This search looks for the biaxial strain in its plane at which the film height of GaS (single layer) comes to 4.566 Å, within 0.008 Å, using PBE in GPAW. For this question, the workflow performs runs at 0, +1.5, +3 and +4.5 % and at no intermediate setting.

Starting at 0 %, the calculation gives 4.671 Å. Because the first run already sits at an extreme setting and its value is too high, the search can only move in one direction. The next run takes +3 % and yields 4.566 Å. This lies within the tolerance of the target, so the search ends here.